### A screen of crystals that contain palladium for a chosen volume per atom

To find which of 11 crystals that contain palladium reaches a volume per atom of 12.9 Å³ within 0.1 Å³, the candidates are calculated in turn with LDA in ABINIT 10.8.3. The following table gives the mean atomic mass of every candidate, which is known in advance.

\begin{tabular}{lrr}
\hline
candidate & structure & mean atomic mass (u) \\
\hline
Cu3Pd & P4/mmm & 74 \\
PdRh & R-3m & 105 \\
CuPd & Cmmm & 85 \\
Cu3Pd & Cu3Au type & 74 \\
TiPd & P4/mmm & 77 \\
CoPd & R-3m & 83 \\
CuPd & R-3m & 85 \\
PdPt & R-3m & 151 \\
NbPd2 & Immm & 102 \\
PdTe & NiAs type & 117 \\
PdMo & R-3m & 101 \\
\hline
\end{tabular}

The choice of candidates is guided by earlier results for crystals that contain palladium: there, a higher mean atomic mass mostly comes with a larger volume per atom.

The first calculation is for PdRh. Its volume per atom comes out as 13.7 Å³.

The last result exceeds the target, so PdMo is calculated next, with a lower mean atomic mass of 101 u. It gives 14.5 Å³.

The result for PdMo moved away from the target, against the rule of thumb, so the mean atomic mass is not all that decides the outcome. The search continues. To bring the value down, the next candidate should have a lower mean atomic mass. The choice is CuPd (Cmmm), at 85 u, which gives 12.8 Å³.

That meets the target of 12.9 Å³ within the tolerance, and the search stops after three runs.